Calculations with PET-OMAD-S in UPET are used to find, among 12 crystals that contain lithium, one with a Debye temperature of 638.64 K within 10.00 K. Each calculation treats a single candidate. The following table lists the candidates together with the mean atomic mass of each, already known.

| candidate | mean atomic mass (u) |
|---|---|
| KLiCdTe2 (I-4m2) | 82.7 |
| Li4IBr3 (Pm-3m) | 49.3 |
| LiAlSi (half-Heusler) | 20.7 |
| Li8Te3S (Pm-3m) | 39.2 |
| LiGa3 (Cu3Au type) | 54.0 |
| KLiHgTe2 (I-4m2) | 100.4 |
| NaLiGe2 (C2) | 43.8 |
| Li2CuGe (F-43m) | 37.5 |
| LiIn3 (Cu3Au type) | 87.8 |
| LiZnPt2 (P4/mmm) | 115.6 |
| KLiO (I4/mmm) | 20.7 |
| Li2Ga2Se3S (Cm) | 52.8 |

For crystals that contain lithium, previous calculations indicate that the Debye temperature is mostly lower where the mean atomic mass is higher. The candidates are selected on this basis. For KLiHgTe2, the first candidate, the calculation gives 121.12 K. Too low a result calls for a lower mean atomic mass. The candidate LiAlSi, at 20.7 u, gives 642.38 K. With this result the search among the crystals is complete, after two runs.